### Screening crystals that contain selenium for a chosen value of the minimum direct gap

Here the search runs over 16 crystals that contain selenium, seeking a minimum direct gap of 3.5 eV within 0.1 eV. We compute one candidate at a time, with r2SCAN+rVV10 in the unnamed code. From earlier calculations, the candidates have these values of volume per atom:

```
candidate,structure,volume per atom (Å³)
Zn4CdSe2S3,R3m,21.650
SnSeO4,Pnma,15.178
GeSn2Se2S,P3m1,24.924
ZnPbSe2,P-6m2,30.699
HgSe,P3_221,26.130
In2SeS,Cm,27.972
Pb2SeS,R-3m,27.550
In8Te2Se3S3,P3m1,29.664
GePbSe2,P4mm,26.202
Sc2Se3,Pnma,20.976
W4SeS7,P3m1,18.416
Hf2SnSe6,P-3m1,25.627
Ge2SnSe3S3,P31m,22.583
SbAs3Te3Se3,Pm,27.415
PdSeS,P2_1/c,20.546
ZrPtSe4,P2/m,23.499
```

We choose with a rule drawn from earlier results for crystals that contain selenium: a larger volume per atom mostly means a smaller minimum direct gap.

1. We calculate ZnPbSe2 first and obtain 0.6 eV.
2. To bring the value up, we pick SnSeO4, whose volume per atom of 15.178 Å³ is smaller. This yields 3.5 eV.

This is the crystal we were looking for, and the search ends here.